**Tuning the volume per atom of SrZrAg2Sn2 (R3m) by biaxial strain in the (0001) plane**

This search finds the biaxial strain in the (0001) plane that brings the volume per atom of SrZrAg2Sn2 (R3m) to 25.561 Å³, with a tolerance of 0.040 Å³. All runs were done with MACE-MPA-0 in MACE 0.3.16. Keep in mind that the calculations are available at -1.6, -0.8, 0, +0.8 and +1.6 % and at no other settings.

Run 1 is at +0.8 % and yields 26.202 Å³. At this point the result is too high. It is known that stretching a crystal usually gives it more volume. Following that, the next run uses −0.8 %, and the value there is 25.765 Å³. Drawing a straight line through the last two results, the target falls at about −1.55 %. The nearest setting we can use is −1.6 %. It gives 25.568 Å³. This is acceptably close to the target of 25.561 Å³, so the search is complete.

The table below lists all runs described above, in the order in which they were made.

```
strain (%)  volume per atom (Å³)
0.8                       26.202
−0.8                      25.765
−1.6                      25.568
```